### A crystal with a chosen maximum zone-centre phonon frequency without LO shift, picked from crystals that contain magnesium

This entry searches 10 crystals that contain magnesium for one with a maximum zone-centre phonon frequency without LO shift of 528 cm⁻¹, within 20 cm⁻¹. Candidates are calculated one by one with SevenNet-l3i5 in SevenNet 0.13.0.

Earlier calculations give the mean nearest-neighbour distance of each candidate:

```
candidate   structure  mean nearest-neighbour distance (Å)
Mg4HfSnO8        P2/m                                2.055
MgSc2NbO6         R32                                1.964
MgZnGe2O6        C2/c                                1.818
MgZn3Se4        Pm-3m                                2.706
MgZnPd           Imma                                2.688
Mg6ZnO7          C2/m                                2.123
Mg4SnTe2S3       I4mm                                2.614
MgAl4SnO8       F-43m                                1.987
Mg2ZrTiO6        I4mm                                1.932
MgIn4CdO8       F-43m                                2.159
```

For crystals that contain magnesium, earlier results indicate that the maximum zone-centre phonon frequency without LO shift is mostly lower where the mean nearest-neighbour distance is larger. The search uses this to decide which candidate to try.

MgZn3Se4 is calculated first. It gives 213 cm⁻¹.

Below the target. A smaller mean nearest-neighbour distance is needed, so MgIn4CdO8 comes next, with 2.159 Å. Its result is 586 cm⁻¹.

That is too high. So the next candidate has a larger mean nearest-neighbour distance: Mg4SnTe2S3, with 2.614 Å. It gives 347 cm⁻¹.

Status: no match. Expected mean nearest-neighbour distance range: 2.159 Å to 2.614 Å, from the results so far and the search rule. Untried candidates in this range: none. Closest result: MgIn4CdO8, with 586 cm⁻¹.